Search over the biaxial strain in the (100) plane for a target density of InAuSn3 (Cc)

The aim is a density of 8.421 g/cm³ for InAuSn3 (Cc), within 0.005 g/cm³. The biaxial strain in the (100) plane required is searched for with PBE in VASP. Calculations are available for -0.5, 0, +0.5 and +1 % only.

The search is started at 0 %, which gives 8.442 g/cm³. The result is too high, and stretching a crystal usually lowers its density. The next setting is therefore +1 %, for which 8.392 g/cm³ is obtained.

The target is estimated at about +0.42 % by a straight line through the last two points. A run at +0.5 %, the nearest available setting, gives 8.421 g/cm³. With this, the tolerance is satisfied. In total, three runs were made.